The task: find the pressure at which GaB7N8 (Imm2) has a volume per atom of 9.475 Å³, give or take 0.020 Å³. Each trial is a PET-OMAD-S+D3(BJ) calculation run in UPET 0.3.1. Only the settings 0, 0.5, 1 and 1.5 GPa are open to us, so we work with these.

At 1.5 GPa, the first calculation gives 9.305 Å³. So far the result is too low. Here it helps that pressure lowers the volume per atom. Following that, we move to 0.5 GPa, which gives 9.622 Å³. From the last two results, a straight line suggests about 0.96 GPa. So we try 1 GPa, the nearest available setting. The result is 9.474 Å³. This meets the target of 9.475 Å³ within the tolerance, which took three runs in all.